Which of 11 crystals that contain lithium reaches a density of 13.171 g/cm³, to within 0.200 g/cm³? Candidates are calculated in turn with PBE in Quantum ESPRESSO.

The table gives the known mean atomic mass of every candidate.

```
candidate,mean atomic mass (u)
Li3SbAs2O6 (C2/m),32
LiSc2Pt (Heusler),73
LiMoN2 (R3m),33
LiNbO3 (R3m),30
LiTaO3 (P4/mbm),47
Li2H2SO (Pm),11
Li2F (CdI2 type),11
KLiO (half-Heusler),21
LiNi6P4 (P-6m2),44
KLiTa2O6 (R32),50
LiPt (CsCl type),101
```

For crystals that contain lithium, earlier results link a higher mean atomic mass with a higher density in most cases, which indicates where to look next.

First, LiSc2Pt is calculated, giving a density of 6.730 g/cm³. The value is too low, which points to a higher mean atomic mass. The next candidate, LiPt at 101 u, gives 13.079 g/cm³. This crystal is the one sought, which ends the search after two runs.